## Finding a wanted Debye temperature within crystals that contain aluminium

This search looked for a Debye temperature of 404 K, within 10 K, among 10 crystals that contain aluminium. The Debye temperature was computed candidate by candidate with SevenNet-l3i5 in SevenNet. For all candidates, the mean atomic mass was known beforehand:

\begin{tabular}{lr}
\hline
candidate & mean atomic mass (u) \\
\hline
Al4CoNi2Cu (Pmmm) & 43 \\
AlCuPt2 (I-4m2) & 120 \\
AlGaInN3 (P2\_1) & 42 \\
TiAlBi2O6 (P4/mmm) & 59 \\
Zr5Al2C3 (R-3m) & 55 \\
Al2CoRu (P4/mmm) & 53 \\
Al8Co3Ni5 (Pmmm) & 43 \\
Li4Al3GaO8 (P1) & 19 \\
EuAl9PdRh (P-6m2) & 50 \\
Al3Ga3PN5 (P1) & 33 \\
\hline
\end{tabular}

The choice of candidates followed a trend seen in earlier results for crystals that contain aluminium: where the mean atomic mass was higher, the Debye temperature was mostly lower.

1. For Al2CoRu, the first candidate, the result was 490 K.
2. The result lay above the target. The next candidate, Zr5Al2C3, had a higher mean atomic mass (55 u) and gave 475 K.
3. Too high. A higher mean atomic mass was sought, and TiAlBi2O6, at 59 u, gave 399 K.

This was the crystal sought, and the search for 404 K ended after three runs.